Using r2SCAN+D3(BJ) in VASP, calculate the change in volume per atom of 14 point defects in crystals that contain molybdenum one by one until one comes to 0.89 % within 0.10 %. Distance to the site's neighbours for each candidate, from earlier calculations:

```
candidate   crystal structure                      defect  mean distance to neighbours (Å)
NbMo3Se8                P-6m2   S-doped, cell of 36 atoms                             2.41
WMoTe2SeS                  Cm  Sn-doped, cell of 24 atoms                             2.79
Mo4TeSe5S2               P3m1   N-doped, cell of 36 atoms                             2.01
Mo2TeSeS2                P3m1  As-doped, cell of 24 atoms                             2.54
TiMoS4                  P-6m2  Hf-doped, cell of 24 atoms                             2.48
ReW2MoSe8                Pmm2  Cl-doped, cell of 24 atoms                             2.50
TiMoSe4                 P-6m2  Ta-doped, cell of 24 atoms                             2.57
W3MoS8                   Pmm2  Fe-doped, cell of 24 atoms                             2.36
MoSe2                P6_3/mmc                    12.5% Au                             2.66
MoSeS                   P-3m1  Sb-doped, cell of 36 atoms                             2.75
W3MoSe4S4                  Pm   P-doped, cell of 24 atoms                             2.40
TaMoSeS3                 P3m1  In-doped, cell of 24 atoms                             2.58
TaMoSe4                 P-3m1   I-doped, cell of 36 atoms                             2.81
Mo4SeS7                  P3m1                    4.76% As                             2.53
```

Earlier results for point defects in crystals that contain molybdenum show that those with a larger distance to the site's neighbours mostly have a larger change in volume per atom. Used this to choose the next candidate.

Run 1: As-doped Mo2TeSeS2, with a change in volume per atom of -1.08 %. The value is too low, so the next pick has a larger distance to the site's neighbours. Sn-doped WMoTe2SeS, with 2.79 Å, gives 2.53 %. The last two results, joined by a straight line, meet the target at a distance to the site's neighbours of about 2.68 Å. Of the remaining crystals, MoSe2 with 12.5% Au (2.66 Å) is closest. It gives 1.88 %. The value is too high, so the next pick has a smaller distance to the site's neighbours. Ta-doped TiMoSe4, with 2.57 Å, gives 1.02 %. No crystal found. From what has been calculated, and from the rule the search followed, a suitable crystal ought to have a distance to the site's neighbours somewhere between 2.54 Å and 2.57 Å. None of the candidates not yet tried sits in that interval. The nearest value obtained was that of Ta-doped TiMoSe4, 1.02 %.